We search for the strain along [1-100] under uniaxial stress that brings the volume per atom of MgScPtSi (P6_3mc) to 17.208 Å³. The tolerance is 0.010 Å³. All runs use PBEsol in VASP 6.6.1. Runs are possible only at -4.5, -3, -1.5 and 0 %.

The first run, at 0 %, gives 17.305 Å³. So far the result is too high. Since stretching a crystal usually gives it more volume, the next run uses −3 %. The result is 17.116 Å³. The last two runs, joined by a straight line, hit the target near −1.5 %. The closest available setting is −1.5 %, which gives 17.208 Å³. This is within the tolerance of the target, 17.208 Å³. The search ends here, after three runs.

The runs appear below in the order in which they were carried out.

| strain (%) | volume per atom (Å³) |
|---|---|
| 0 | 17.305 |
| −3 | 17.116 |
| −1.5 | 17.208 |